# Biaxial strain in the (0001) plane required for a target density in ScAl2N3 (P3m1)

For ScAl2N3 (P3m1), runs with PET-OMat-S in UPET were used to locate the biaxial strain in the (0001) plane that gives a density of 3.29 g/cm³ ± 0.01 g/cm³. Calculations are available only at the following settings: -1, 0, +1 and +2 %.

The search begins at 0 %, where the result is 3.26 g/cm³. As stretching a crystal usually lowers its density, and the value obtained so far was too low, the search continued with -1 %. The result was 3.31 g/cm³. For this entry no available setting is accepted. The target, 3.29 g/cm³, falls between the results at -1 % and 0 %, two neighbouring settings, and neither is within the tolerance. The closest value, 3.31 g/cm³, comes from -1 %. On a straight line between the two results the target corresponds to about -0.6 %.